Among 15 crystals of four elements, we seek a Debye temperature of 476 K, within 10 K. Each trial is one PET-OMat-S calculation in UPET 0.3.1. Start from volume per atom, known for each candidate from earlier calculations.

| candidate | structure | volume per atom (Å³) |
|---|---|---|
| TiNbRuN3 | P3m1 | 10.2 |
| Hf3ZnGa3Co2 | P-6 | 15.9 |
| Al2NiCu2Rh3 | Fmm2 | 13.1 |
| KScTi2O6 | P4/mmm | 11.6 |
| ZrHfTiN3 | I4mm | 11.3 |
| Sc2Ga2InN5 | R3m | 11.1 |
| HfTaNb2N4 | C2/m | 11.2 |
| NbWSi2Ge2 | Cmmm | 15.1 |
| Be4CdTeS4 | R3m | 18.0 |
| TiCoNiSi3 | R3m | 13.8 |
| Al5InSb4As2 | Cm | 28.8 |
| Li2AlGaSe4 | Pc | 23.9 |
| Ti3Co2Pt2Si | Pm | 14.3 |
| ZrTiTa2Si4 | Pmmm | 16.2 |
| CdAgAsS3 | Cc | 23.6 |

Guide: in earlier results for crystals of four elements, the Debye temperature is mostly lower where the volume per atom is larger.

First, Li2AlGaSe4. Its Debye temperature comes out as 259 K. To bring the value up, we choose a smaller volume per atom. Ti3Co2Pt2Si has 14.3 Å³ and gives 299 K. Too low, so the next pick has a smaller volume per atom: TiNbRuN3, 10.2 Å³, giving 512 K. Linear estimate from the last two results: a volume per atom of about 10.9 Å³. The closest remaining candidate is Sc2Ga2InN5, at 11.1 Å³. It gives 538 K. The value for Sc2Ga2InN5 is further off than before, against the rule of thumb. Volume per atom is not all that matters, and the search continues. To bring the value down, we choose a larger volume per atom. TiCoNiSi3 has 13.8 Å³ and gives 482 K. The search ends here: this crystal is the one sought, after five runs.